We searched 9 crystals of three elements for one with a volume per atom of 13.86 Å³, within 0.80 Å³. Each candidate was calculated in turn with LAK in VASP 6.6.1.

The mean atomic mass of each candidate is known and given in the table.

| candidate | structure | mean atomic mass (u) |
|---|---|---|
| HfGeO3 | R3m | 59.8 |
| MgPbS2 | P4/mmm | 73.9 |
| ZrTi4N5 | R-3m | 35.3 |
| Sr2SeS | P4/mmm | 71.6 |
| CsCdCl3 | cubic perovskite | 70.3 |
| MgSiO3 | Cmcm | 20.1 |
| CaZnO2 | I4_1/amd | 34.4 |
| WSiGe | I4mm | 94.9 |
| HfPdSn | half-Heusler | 134.5 |

Among crystals of three elements, a higher mean atomic mass mostly goes with a larger volume per atom, according to earlier results. This trend guided the search.

We began with CaZnO2, which gives 12.25 Å³. The result falls short of the target. ZrTi4N5, with its higher mean atomic mass of 35.3 u, gives 10.30 Å³. The result for ZrTi4N5 moved away from the target, against the rule of thumb. The mean atomic mass is not all that counts. To raise the result, we chose HfGeO3, whose mean atomic mass is higher (59.8 u). This gives 14.24 Å³. The result lies within the tolerance. This crystal is the one sought for a target of 13.86 Å³, found after three runs.